This page records a search for the biaxial strain in the (001) plane at which the volume per atom of Zr2InCoNi (Cmmm) comes to 16.792 Å³, with a tolerance of 0.020 Å³. All runs use PBEsol in VASP 6.6.1. We can run calculations at -1.5, -0.75, 0, +0.75 and +1.5 % and at no other settings.

At 0 %, the first value obtained is 16.571 Å³. As stretching a crystal usually gives it more volume, and the result so far is too low, +1.5 % is tried next. It yields 16.806 Å³. This meets the target of 16.792 Å³ within the tolerance, so no further runs are needed.